# The ionisation energy of films with (010) faces: locating a match

Which of 12 films with (010) faces has an ionisation energy of 5.068 eV, within 0.100 eV? We calculate the ionisation energy one candidate at a time with PBE in Quantum ESPRESSO. Earlier calculations give the band gap of each candidate, as the following table lists.

```
candidate	crystal structure	film	band gap (eV)
HfTiO4(010)	P2_1/m	5.5 Å	3.61
HfSnO4(010)	Cmmm	10.3 Å	1.30
TaGaO4(010)	Pmc2_1	10.0 Å	2.93
Pb3TeSeS(010)	Imm2	6.3 Å	1.30
CuTe2Br(010)	P2_1/c	7.2 Å	0.20
Li2AlGaO4(010)	C2/m	7.2 Å	2.58
K6Au6Ge3Te4Se8(010)	–	10 Å, Te at the surface	1.30
Al2GaAs2P(010)	Cm	4.0 Å	1.93
BiSb3Te4Se2(010)	Cm	4.2 Å	1.47
TaAlO4(010)	Pbcn	11.4 Å	3.41
Al2In3As4P(010)	Cm	4.2 Å	1.76
Sc5InN6(010)	C2/m	9.7 Å	0.74
```

Earlier results for films with (010) faces show that those with a larger band gap mostly have a higher ionisation energy. We use this to guide the choice.

A first calculation for HfTiO4(010) yields 7.291 eV.

We need a smaller band gap and take Al2In3As4P(010), with 1.76 eV. It returns 5.360 eV.

A linear estimate from the last two results suggests a band gap of roughly 1.48 eV. The closest remaining candidate is BiSb3Te4Se2(010) (1.47 eV), which yields 5.043 eV.

That matches the target 5.068 eV within the tolerance, and the search stops at this crystal after three runs.